**Screen of crystals that contain silicon by elastic constant C11**

For 12 crystals that contain silicon, the question is which one has an elastic constant C11 of 435.51 GPa, give or take 10.00 GPa. The elastic constant C11 of each candidate is calculated in turn with PET-MAD-S 1.6 in UPET. Listed below is the mean nearest-neighbour distance of the candidates, as found in earlier calculations.

| candidate | structure | mean nearest-neighbour distance (Å) |
|---|---|---|
| Si4Ge3SnC8 | R3m | 1.9167 |
| Y3SiF5 | P-62m | 2.3125 |
| Si3Ge2Sn5 | R3m | 2.5341 |
| Si2GeSn | P31m | 2.4316 |
| TaSi8SnC10 | R3m | 1.9047 |
| CaSiF6 | Fm-3m | 1.7619 |
| YSi2 | P6/mmm | 2.6048 |
| HfMoSi | P3m1 | 2.5269 |
| Si4Ge5Sn3 | P3m1 | 2.4761 |
| W2SiC | P-6m2 | 2.3000 |
| SrCdSi | P-6m2 | 2.8818 |
| WSiC2 | P6_3mc | 1.9146 |

Guided by earlier results for crystals that contain silicon, the search assumes that a larger mean nearest-neighbour distance mostly means a lower elastic constant C11. A first calculation for HfMoSi yields an elastic constant C11 of 202.75 GPa. With the result too low, Si4Ge3SnC8 follows, having a smaller mean nearest-neighbour distance of 1.9167 Å. It gives 428.81 GPa. That makes it the crystal sought, and the search stops after two runs.